The question is at what pressure the change in volume per atom of TiWO5 (I4mm) reaches -3.13 %, to within 0.50 %. It is answered by calculations with LDA in VASP. We can run at 4, 8, 12 and 16 GPa and at no other settings.

Starting at 16 GPa, the result is -13.68 %. Value too low on the first run, at the limit of the range. With only one side left to try, 8 GPa is the obvious next step. It returns -5.52 %. The last two runs, joined by a straight line, point to roughly 5.7 GPa. Running at 4 GPa, the nearest available, gives -2.78 %. This meets the target of -3.13 % to within the tolerance, and the search ends.